### Search among crystals of space group P1 that contain selenium for a prescribed minimum direct gap

Among 11 crystals of space group P1 that contain selenium, a crystal with a minimum direct gap of 1.10 eV, within 0.08 eV, was sought. The minimum direct gap was calculated for one candidate at a time with r2SCAN in VASP 6.6.1.

The candidates and their volumes per atom, as obtained in earlier calculations, are as follows.

| candidate | volume per atom (Å³) |
|---|---|
| Re2MoSe4 | 21.64 |
| GeSnSeS3 | 27.42 |
| ZnCu2SnSe3S | 22.24 |
| ZrZnCu2Se3S | 22.24 |
| Ga2TeSe2 | 27.61 |
| Zr3HfSe8 | 23.67 |
| Pt8SeS7 | 17.53 |
| ZnCu2SiSe3S | 20.28 |
| CdHg5Se6 | 27.28 |
| Al2TeSe2 | 27.79 |
| ZnCu2SnSeS3 | 20.59 |

Within crystals of space group P1 that contain selenium, earlier results link a larger volume per atom to a larger minimum direct gap in most cases. The candidates were chosen on this basis.

The calculation for Al2TeSe2, taken first, yields 2.64 eV.

Since the value exceeds the target, ZnCu2SnSeS3 was taken next because of its smaller volume per atom of 20.59 Å³. The result is 0.40 eV.

This is below the target, so a crystal with a larger volume per atom was chosen next: Zr3HfSe8, whose volume per atom is 23.67 Å³. It gives 1.05 eV.

This crystal is the one sought, and the search ends after three runs.